Task: find the biaxial strain in the (001) plane at which MgSiAs2 (I-42d) has a strain normal to the plane of 2.32 % (tolerance 0.50 %). Calculations are run with SevenNet-l3i5+D3(BJ) in SevenNet. Calculations can be carried out at -3, -1.5, +1.5 and +3 % and at no other settings.

The first run is made at −3 %. Result: 5.27 %.

Because a crystal that is stretched in a plane usually gets thinner across it, and the value obtained so far is too high, the search was moved to −1.5 %. This run gave 2.63 %. The value is within the tolerance, and the search was stopped here, after two runs.